Among 12 crystals of space group P6_3, we seek a mean nearest-neighbour distance of 1.6793 Å, within 0.0300 Å. Each trial is one MACE-MPA-0 calculation in MACE. The candidates, with their known mean atomic mass:

| candidate | mean atomic mass (u) |
|---|---|
| LiIO3 | 36.37 |
| La3AgSnS7 | 72.31 |
| InIO3 | 57.94 |
| LuH3O3 | 32.28 |
| RbAlGeO4 | 35.58 |
| La3AgGeS7 | 68.47 |
| GaI3O9 | 45.72 |
| InI3O9 | 49.19 |
| La3AgSiS7 | 64.76 |
| NaLiSO4 | 18.00 |
| LiAgSO4 | 30.12 |
| KAlGeO4 | 28.96 |

Earlier results for crystals of space group P6_3 show that a higher mean atomic mass mostly goes with a larger mean nearest-neighbour distance. This guides the choice.

We start with GaI3O9: 1.8492 Å. The result is above the target, so we move to a lower mean atomic mass and take LiIO3, at 36.37 u. Result: 1.8911 Å. LiIO3 goes the wrong way, contrary to the rule of thumb. So mean atomic mass is not the whole story. We go on. To bring the value down, we choose a lower mean atomic mass. LiAgSO4 has 30.12 u and gives 1.7183 Å. The last two results, on a straight line, meet the target at a mean atomic mass of about 28.71 u. Nearest among those left: KAlGeO4, 28.96 u, giving 1.9384 Å. With KAlGeO4, the result departs from the target despite the rule of thumb. Mean atomic mass is therefore not everything, and we proceed. Since the value is too high, NaLiSO4 follows, its mean atomic mass being lower at 18.00 u. It yields 1.6928 Å. This crystal meets the tolerance and ends the search.